Here is how I searched the 11 crystals of space group Pnma for one with an electronic permittivity of 3.831, to within 0.100. Each electronic permittivity was calculated separately with PBEsol in VASP.

The table below lists the band gap of each candidate, taken from earlier calculations.

```
candidate  band gap (eV)
ScHO2               4.68
CaH2                2.80
YGaO3               3.98
BaBr2               4.10
AlHO2               5.92
YbH2                2.54
CaTiO3              2.40
HfO2                3.25
CaLiN               1.49
Li2HIO              4.34
ThO2                3.39
```

Earlier results for crystals of space group Pnma show that those with a larger band gap mostly have a lower electronic permittivity, and I used this to guide the choice.

For Li2HIO, the first one I calculated, the result was 2.879.

To bring the value up, the next candidate needed a smaller band gap, so I took HfO2 (3.25 eV), which gave 5.708.

On a straight line through the previous two points the target falls at a band gap of about 3.97 eV. Taking the nearest candidate left, YGaO3 (3.98 eV), gave 4.563.

Being too high, the result pointed to a crystal with a larger band gap. That was BaBr2, at 4.10 eV, with a result of 3.856.

This is therefore the crystal the search was meant to find, reached after four runs.